Choosing the biaxial strain in the (001) plane that gives Pd (fcc) a target mean nearest-neighbour distance

Let us find the biaxial strain in the (001) plane at which Pd (fcc) reaches a mean nearest-neighbour distance of 2.71 Å, to within 0.01 Å. We try settings one at a time, calculating each with SIESTA 5.4.2 at the PW91 level. Keep in mind that results can be obtained for -3, -2, -1 and 0 % only, so those are the settings we can check.

As a starting point we take 0 %, which gives 2.79 Å. The value so far is too high. Since stretching a crystal usually moves its atoms apart, the next setting should be −2 %. It gives 2.73 Å. Using a linear estimate through the last two points gives about −2.7 %. The nearest setting is −3 %, and there the value is 2.70 Å. That is close enough to the target of 2.71 Å, and we can stop.